## Search over biaxial strain in the (10-10) plane for a chosen density of TaMoN2 (P-3m1)

At which biaxial strain in the (10-10) plane does the density of TaMoN2 (P-3m1) come to 12.568 g/cm³, within 0.020 g/cm³? The search answers this with PBEsol calculations in Quantum ESPRESSO 7.5. Calculations are available only at -1.6, -0.8, 0, +0.8 and +1.6 %.

Run 1 is at 0 % and gives 12.436 g/cm³. A result that is too low calls for a change of setting. The change is chosen because stretching a crystal usually lowers its density. −1.6 % is taken next. It yields 12.677 g/cm³.

The last two runs define a straight line. It meets the target at about −0.88 %. The next run is at −0.8 %, the nearest available setting, and gives 12.559 g/cm³. The result matches the target of 12.568 g/cm³ within the tolerance. No further run is needed.